To find the biaxial strain in the (001) plane that brings the in-plane stress of Mo5SiB2 (I4/mcm) to -6.05 GPa within 1.00 GPa, runs with PBEsol in the unnamed plane-wave code are made at several settings. Runs could be performed at -2.4, -1.2, +1.2 and +2.4 % and at no other settings.

The search begins at -2.4 %, which gives -12.23 GPa.

Here the value was too low, and more stretching needs more tensile stress. The next setting chosen on that basis was -1.2 %, giving -5.97 GPa.

That result is within the tolerance, and no further runs were needed.

Interpolating between the runs places the exact value of -6.05 GPa at about -1.22 %.